At which biaxial strain in the (0001) plane does the volume per atom of GeC (P6_3mc) reach 12.798 Å³, within 0.040 Å³? This is determined by calculations with MACE-MPA-0 in MACE. The available settings are limited to -2, -1, 0, +1 and +2 %.

Run 1, at +1 %: 12.588 Å³. The value so far is too low. Since stretching a crystal usually gives it more volume, the next setting was taken on the side this indicates: +2 %, which gave 12.792 Å³. The result lies within the tolerance of the target, so the search was ended after two runs.